Task for WMoSeS3 (P3m1): tune the biaxial strain in the (0001) plane until the density hits 6.526 g/cm³, within 0.020 g/cm³. All runs use optB88-vdW in CP2K 2026.2. The setup allows runs at -1, 0, +1 and +2 % and at no other settings.

First run at 0 %: 6.624 g/cm³.

So far the value is too high, and stretching a crystal usually lowers its density. This points to +2 % as the next setting. It gives 6.421 g/cm³.

The linear estimate from the last two runs points to +1.0 %. We run at +1 %, the closest setting we have, and get 6.521 g/cm³.

The result falls within the tolerance, and the search ends.